Using PBE in VASP 6.6.1, we searched for the strain along [001] under uniaxial stress giving a mean nearest-neighbour distance of 2.238 Å for KZnF3 (cubic perovskite), to within 0.001 Å. The search was limited to the settings for which runs were possible, namely -2.4, -1.6, -0.8 and 0 %.

The first run, at -1.6 %, gave 2.225 Å. The result so far was too low. It is known that stretching a crystal usually moves its atoms apart, so -0.8 % was chosen next and gave 2.231 Å. From a straight line through the last two points, the target lay at about +0.13 %. The run at 0 %, the nearest setting, gave 2.237 Å. That met the target. The final setting was 0 %, giving 2.237 Å, after three runs.